The question is what strain along [0001] under uniaxial stress brings the uniaxial stress of Li4TaNb2BiO12 (R3) to 3.022 GPa, give or take 0.600 GPa. It is settled by PBEsol calculations in the unnamed code. No setting other than -3, -1.5, +1.5 and +3 % can be run.

The first run, at −1.5 %, gives −2.973 GPa. The value so far is too low. Since more stretching needs more tensile stress, the next setting is +3 %, on the side this points to. It gives 5.963 GPa. A straight line through the two latest points meets the target at roughly +1.5 %. Next is +1.5 %, the nearest available, giving 2.983 GPa. This lies close enough to the target of 3.022 GPa, and the search stops after three runs.